Among 12 crystals of space group Pm that contain silicon, the aim is to find a crystal with a minimum optical phonon frequency of 84.04 cm⁻¹, within 3.00 cm⁻¹. The calculations use SevenNet-l3i5 in SevenNet and treat one candidate at a time.

The candidates are listed below together with their known mean atomic masses.

| candidate | mean atomic mass (u) |
|---|---|
| TiCo2IrSi4 | 59 |
| Ni4Si3Ge | 49 |
| CoPtIr2Si4 | 94 |
| HfSi3Ge2C2 | 54 |
| CoPd2PtSi4 | 72 |
| CoNi2IrSi4 | 60 |
| NiPt3Si2Ge2 | 106 |
| Ti2Ni3PtSi2 | 65 |
| Pd3IrSi4 | 78 |
| NiIr3Si3Ge | 99 |
| Si5GeSn2 | 56 |
| Ni2Pd2SiGe3 | 72 |

Since earlier results for crystals of space group Pm that contain silicon show that those with a higher mean atomic mass mostly have a lower minimum optical phonon frequency, the mean atomic mass of each candidate offered a guide to where its minimum optical phonon frequency would lie. CoPd2PtSi4 is calculated first. Its minimum optical phonon frequency is 53.23 cm⁻¹. The result lies below the target. The next candidate therefore has a lower mean atomic mass: Ni4Si3Ge, at 49 u, which gives 121.45 cm⁻¹. The last two results, joined by a straight line, point to a mean atomic mass of about 62 u. Running CoNi2IrSi4 (60 u), the nearest remaining, gives 110.46 cm⁻¹. With the value too high, a candidate with a higher mean atomic mass follows. Ti2Ni3PtSi2, whose mean atomic mass is 65 u, gives 86.14 cm⁻¹. The target is reached with Ti2Ni3PtSi2, at 86.14 cm⁻¹. In total, four runs were made.